Here we're looking for the share of Si replaced by Ta that gives SiGe (zinc blende) a lattice parameter a of 5.61 Å, within 0.01 Å. The calculations are done with BEEF-vdW in VASP. We can only run it at 0, 25, 75 and 100 %, so those are the settings to pick from.

Our first run is at 100 %, and it comes out at 5.87 Å. Too high on the first try, and that was at the end of the range, so there is nothing further in that direction. We go to 75 %, which comes out at 5.84 Å. The last step helped but fell short. Going on to 25 %, we get 5.73 Å. That moved us toward the target but not all the way, so we push on to 0 %. It gives 5.61 Å. So we're within the tolerance, and that ends the search.